# Setting the strain along [010] under uniaxial stress to obtain a given density for Zr3HfO8 (C2/m)

Calculations with PBEsol in VASP locate the strain along [010] under uniaxial stress at which the density of Zr3HfO8 (C2/m) comes to 6.42 g/cm³, accepting a deviation of 0.01 g/cm³. We compute this quantity only at -4.5, -3, -1.5 and 0 %.

Starting at 0 %, we obtain a value of 6.35 g/cm³.

So far the value is too low. The known trend that stretching a crystal usually lowers its density points toward -3 %, and the run there produces 6.42 g/cm³.

The result meets the tolerance, and no further runs are needed.